The goal is a band gap of 0.701 eV, within 0.060 eV. The candidates are 10 crystals of space group Amm2 that contain phosphorus. We compute them one by one using G0W0@PBE in VASP. One point on the geometry. The structures come from an earlier relaxation with PBE.

One thing is known in advance: the mean atomic mass. This table gives it for each candidate.

| candidate | mean atomic mass (u) |
|---|---|
| In4AsP3 | 78.39 |
| Al3GaAs3P | 50.80 |
| AlGa3As3P | 61.49 |
| SnPN3 | 38.34 |
| AlGa3Sb2P2 | 67.70 |
| GePN3 | 29.12 |
| Al4AsP3 | 34.47 |
| Ga4AsP3 | 55.84 |
| AlGa3P4 | 45.01 |
| AlGa3As2P2 | 55.99 |

Here is a rule of thumb for crystals of space group Amm2 that contain phosphorus. When the mean atomic mass is higher, the band gap is mostly smaller. Earlier results support this, and we use it to choose.

We start with SnPN3. The result is 2.470 eV. Above target. We go to In4AsP3, with its higher mean atomic mass of 78.39 u, and get 0.583 eV. The result is too low, so the next mean atomic mass should be lower. AlGa3Sb2P2 has 67.70 u. It gives 0.725 eV. This meets 0.701 eV within the tolerance. So the search has found its crystal.